Here the mean nearest-neighbour distance of TiNiSi2Ge2 (C2) should come out at 2.4863 Å, within 0.0030 Å. The unknown is the pressure. We search for it with r2SCAN runs in GPAW 26.7.0. We can only run the calculations at 0, 5, 10 and 20 GPa.

A first calculation at 0 GPa gives 2.5534 Å. So far the value is too high. Since pressure usually brings the atoms closer together, the search moves to 10 GPa. The result is 2.5253 Å.

A linear estimate from the last two points puts the target near 23.9 GPa. We run at 20 GPa, the closest setting on offer, and get 2.4876 Å. This meets the target of 2.4863 Å. We stop here.